Which of 13 crystals that contain selenium has a transverse speed of sound of 1.93 km/s, within 0.04 km/s? We calculate the transverse speed of sound for one candidate at a time, using Stillinger-Weber in LAMMPS 22 Jul 2025.

The table below gives the mean atomic mass of each candidate, which is known in advance.

| candidate | structure | mean atomic mass (u) |
|---|---|---|
| Hg4Te2SeS | R3m | 146.07 |
| Hg7Se3S4 | R3m | 126.38 |
| ZnCd5SeS5 | P31m | 72.23 |
| ZnHg3Se2S2 | P3m1 | 111.15 |
| Hg4SeS3 | Cm | 122.19 |
| Zn4TeSe2S | P1 | 72.39 |
| Zn2CdTe2Se | Cm | 96.22 |
| ZnCd5Te3Se3 | Cm | 103.93 |
| CdHg2Se2S | Imm2 | 117.27 |
| Zn5Te4Se | Imm2 | 91.63 |
| Cd4TeSeS2 | Amm2 | 90.04 |
| Zn6TeSe3S2 | C2 | 68.41 |
| Zn3Hg3Se2S4 | P3m1 | 90.34 |

Among crystals that contain selenium, a higher mean atomic mass has mostly gone with a lower transverse speed of sound in earlier results. This helps us decide which candidate to try.

Our first calculation is for Zn5Te4Se. The transverse speed of sound is 2.10 km/s.

The value is above the target. We therefore choose Zn2CdTe2Se, which has a higher mean atomic mass of 96.22 u, and obtain 2.10 km/s.

Too high. To bring the value down, we move to a higher mean atomic mass. The next candidate is ZnCd5Te3Se3 with 103.93 u, and it gives 2.09 km/s.

That is too high, so next we pick a crystal with a higher mean atomic mass: ZnHg3Se2S2, at 111.15 u. It gives 1.81 km/s.

No crystal turned up this time. Taken together, the results and the search rule point to a mean atomic mass between 103.93 u and 111.15 u. Yet every candidate still untried lies outside that interval. So the search closes here, and the best result remains that of ZnHg3Se2S2, with 1.81 km/s.